We want the pressure at which MgZnO2 (P-6m2) has a lattice parameter a of 3.441 Å, to within 0.002 Å. To find it we run LDA in CP2K 2026.2 at several settings. Runs are possible only at 0, 1.5, 3 and 4.5 GPa.

Our first setting is 3 GPa. It gives 3.429 Å.

The current result is too low. It helps to recall that pressure usually shortens the lattice parameters. Following that, we moved to 1.5 GPa, with a result of 3.440 Å. The result lies within the tolerance, and we stop the search at this point.